Crystals of space group R3m screened for a target volume per atom

We seek, among 12 crystals of space group R3m, a crystal with a volume per atom of 23.606 Å³. A deviation of 0.700 Å³ is accepted. Each candidate is calculated separately with PBE, using GPAW 26.7.0.

For every candidate, the mean atomic mass is already known. The table lists it.

```
candidate    mean atomic mass (u)
GaAuSe2                    106.16
Zr2MnCoSe2                  75.71
GaBSb2                      81.01
NbGaC2                      46.66
GeSnTe2                    111.63
Al2Ga2Sb3As                 79.20
KLaBr3Cl                    75.53
AlNiAg                      64.52
Ga2SbAs                     84.03
MgTiO3                      24.03
ZnGeN2                      41.51
MgRuAs2                     68.80
```

We draw on earlier results for crystals of space group R3m. In these, a higher mean atomic mass usually comes with a larger volume per atom. The search is guided accordingly. The starting candidate is Al2Ga2Sb3As. The value obtained is 28.418 Å³. The result lies above the target. We therefore turn to a crystal with a lower mean atomic mass: AlNiAg, at 64.52 u. Its value is 14.613 Å³. A straight line through the two latest results suggests a mean atomic mass of about 74.08 u. Since KLaBr3Cl lies nearest, at 75.53 u, it is calculated next. The value is 35.040 Å³. A linear estimate from the last two results points to a mean atomic mass near 69.37 u. The closest candidate left is MgRuAs2, with 68.80 u. Its value is 23.752 Å³. This is the crystal we were looking for.